AlAgMo2O8 (P2): the biaxial strain in the (001) plane required for a specified band gap

Calculations with PBE in VASP were used to establish the biaxial strain in the (001) plane at which AlAgMo2O8 (P2) attained a band gap of 0.93 eV, with a tolerance of 0.01 eV. The grid of settings comprised -4.5, -3, -1.5 and 0 % only.

Starting at 0 %, we obtained 1.03 eV. Since the result from the extreme setting used first was too high, all remaining candidates lay on one side of it. The run with -1.5 % followed and yielded 0.93 eV. With this result inside the tolerance, the search ended.